We are looking among 12 crystals that contain niobium for one with a density of 12.8 g/cm³, to within 0.3 g/cm³. Each candidate is calculated separately with PBEsol in VASP 6.6.1. Below is the mean atomic mass of each candidate, known before the search starts.

<table>
<tr><th>candidate</th><th>structure</th><th>mean atomic mass (u)</th></tr>
<tr><td>TaNbO5</td><td>Pm</td><td>50.55</td></tr>
<tr><td>HfTaNb2C2</td><td>P3m1</td><td>94.88</td></tr>
<tr><td>Nb3B2</td><td>P4/mbm</td><td>60.07</td></tr>
<tr><td>K3Ta2NbO9</td><td>P4/mmm</td><td>47.74</td></tr>
<tr><td>Hf3NbO8</td><td>Pm-3m</td><td>63.03</td></tr>
<tr><td>Na2TaNbO6</td><td>R3m</td><td>41.58</td></tr>
<tr><td>Nb3Ir4WSi4</td><td>Pm</td><td>111.98</td></tr>
<tr><td>Ta2NbVC4</td><td>Pmm2</td><td>69.22</td></tr>
<tr><td>Nb3Si3C5</td><td>Cm</td><td>38.46</td></tr>
<tr><td>Ca3NbAlO7</td><td>I4mm</td><td>29.34</td></tr>
<tr><td>LiNbFeBiO6</td><td>Pm</td><td>46.07</td></tr>
<tr><td>Hf3NbN4</td><td>Pm-3m</td><td>85.55</td></tr>
</table>

A useful guide for crystals that contain niobium: in earlier results, a higher mean atomic mass mostly came with a higher density. We choose candidates with this in mind. We start with Ta2NbVC4, which gives 10.9 g/cm³. To bring the value up we choose a higher mean atomic mass: Hf3NbN4 has 85.55 u and gives 12.8 g/cm³. That is within the tolerance, so this is the crystal we were looking for.